## Solving for the thickness of a film with (001) faces at which Fe2Ni (I4/mmm) reaches a target density of states near the Fermi level

The target is a density of states near the Fermi level of 1.02 states/eV per atom for Fe2Ni (I4/mmm), within 0.01 states/eV per atom. The setting to vary is the thickness of a film with (001) faces. Each run uses PBE in Quantum ESPRESSO 7.5. The available settings are 5.6, 11.1, 16.7 and 22.2 Å. No others can be used.

The first run is at 11.1 Å. It gives 0.93 states/eV per atom. Too low. A single run cannot show the direction. The next run is at 5.6 Å. It yields 1.02 states/eV per atom. The result is close enough to 1.02 states/eV per atom. No further run is needed.